Aim: find the thickness of a film with (100) faces at which the density of states near the Fermi level of TaWSi2Ge2 (C2/m) reaches 0.694 states/eV per atom, within 0.020 states/eV per atom. Calculations with PBE in Quantum ESPRESSO answer this. The available settings are 4.1, 8.2, 12.3 and 16.4 Å. No other setting can be run.

The first run, at 12.3 Å, gives 0.560 states/eV per atom.

Too low. With one run, the way to go is unclear. The second run, at 8.2 Å, gives 0.684 states/eV per atom. This lies within the tolerance. The search is complete after two runs.